The biaxial strain in the (001) plane at which Ta2SbAsO8 (P1) reaches a chosen in-plane stress

Problem: find the biaxial strain in the (001) plane for which the in-plane stress of Ta2SbAsO8 (P1) is 1.2 GPa, within 0.3 GPa. Method: calculations with r2SCAN, carried out in VASP. Runs are possible at -1.5, -0.75, +0.75 and +1.5 % and at no other setting.

Starting at +1.5 %, we obtain 2.5 GPa. It is known that more stretching needs more tensile stress. Since the value so far is too high, this points the search toward -0.75 %, and that setting gives -1.4 GPa. From a straight line through the two latest points, the target should be near +0.75 %. At +0.75 %, the nearest possible setting, we get 1.3 GPa. No more runs are needed, since this result is within the tolerance of the target.